Question: at which biaxial strain in the (010) plane does the density of ZrTiO4 (Pmn2_1) reach 3.062 g/cm³, within 0.005 g/cm³? Calculations with PBEsol in GPAW are used to find out. The available settings are -1.6, -0.8, 0, +0.8 and +1.6 %, and no others can be run.

Run 1, at 0 %, yields 3.001 g/cm³. Stretching a crystal usually lowers its density. With the value too low, that points to -1.6 % as the next setting. Result: 3.060 g/cm³. That is within the tolerance of the target, so the search stops here.